### Finding a match for a given maximum zone-centre phonon frequency without LO shift in crystals of three elements

Task: find which of 8 crystals of three elements has a maximum zone-centre phonon frequency without LO shift of 773.4 cm⁻¹, within 20.0 cm⁻¹. The maximum zone-centre phonon frequency without LO shift is calculated for one candidate at a time, with PBEsol in Quantum ESPRESSO. Earlier calculations give the mean nearest-neighbour distance of each candidate:

```
candidate         mean nearest-neighbour distance (Å)
SrTiO3 (Amm2)                                   2.066
Ba2SO (R-3m)                                    2.897
Rb2SnBr6 (Fm-3m)                                2.872
ZrGeO4 (I4_1/a)                                 1.838
Mg3BiH3 (Pm-3m)                                 2.644
SrHfO3 (P4mm)                                   2.175
MgIn2S4 (spinel)                                2.506
ZrGeC2 (P3m1)                                   2.028
```

For crystals of three elements, earlier results show a trend: those with a larger mean nearest-neighbour distance mostly have a lower maximum zone-centre phonon frequency without LO shift. The search uses this.

Run 1 is SrTiO3. The maximum zone-centre phonon frequency without LO shift comes out at 546.2 cm⁻¹.

Too low, so we look for a smaller mean nearest-neighbour distance. ZrGeO4 has 1.838 Å. It gives 766.5 cm⁻¹.

This is the crystal in question, and the search is done.